I look for a band gap of 1.37 eV, within 0.10 eV, among 12 crystals of space group P-3m1 that contain sulfur. Each candidate is calculated separately with r2SCAN in VASP 6.6.1.

Each candidate's formation energy, taken from earlier calculations, is shown below.

| candidate | formation energy (eV/atom) |
|---|---|
| Ca2MgS3 | -2.1723 |
| CaMg2S3 | -1.9123 |
| NaIrS2 | -0.8729 |
| Mg2PbS3 | -1.2880 |
| LiIrS2 | -0.9054 |
| Cu4AgS4 | -0.2557 |
| Hf2SN2 | -2.0636 |
| W2MoS9 | -0.0457 |
| Be2PbS3 | -0.4828 |
| Ag3Bi2SbS6 | -0.2759 |
| Cd4Hg2Se3S3 | -0.4453 |
| Pb3Se2S | -0.6774 |

Previous results for crystals of space group P-3m1 that contain sulfur link formation energy and band gap. Those with a higher formation energy mostly have a smaller band gap, and I choose on that basis. I start with Pb3Se2S. Its band gap comes out at 0.68 eV. Too low a result was obtained, and the next candidate, Mg2PbS3, was picked for its lower formation energy of -1.2880 eV/atom. Its result is 1.54 eV. That is above the target. Next is LiIrS2, with a higher formation energy of -0.9054 eV/atom. Result: 1.39 eV. That is the crystal sought. I needed three runs to find it.